**Which thickness of a film with (11-20) faces puts the density of states near the Fermi level of NbMoN2 (P-6m2) where we want it**

At what thickness of a film with (11-20) faces does NbMoN2 (P-6m2) reach a density of states near the Fermi level of 0.39 states/eV per atom, to within 0.01 states/eV per atom? Calculations with PBE in SIESTA 5.4.2 can settle this. Before these calculations, the structures had been relaxed with a different method, PBEsol. The settings available are 4.4, 5.9, 7.3 and 8.8 Å. No other values can be run.

Starting at 7.3 Å, the run gives 0.41 states/eV per atom. Too high, but a single run doesn't show the trend. A second run at 4.4 Å gives 0.70 states/eV per atom. Wrong direction. Trying the other side, at 8.8 Å, gives 0.38 states/eV per atom. That meets the target within the tolerance, and the search ends here.